We look for the share of Ni replaced by Pt that brings the volume per atom of AlNi (CsCl type) to 11.673 Å³, allowing a tolerance of 0.100 Å³. The calculations use PET-OMAD-S in UPET 0.3.1. Since calculations could be done at 0, 25, 50, 75 and 100 % only, the question must be answered among these values.

The search opens with a run at 25 %, which gives 12.522 Å³. This is too high, and a single run does not tell us which way to move, so a second run is made at 50 %. It gives 13.136 Å³. We moved away from the target, so we reverse and run at 0 %. The result is 11.735 Å³. This is within the tolerance, so the search ends here.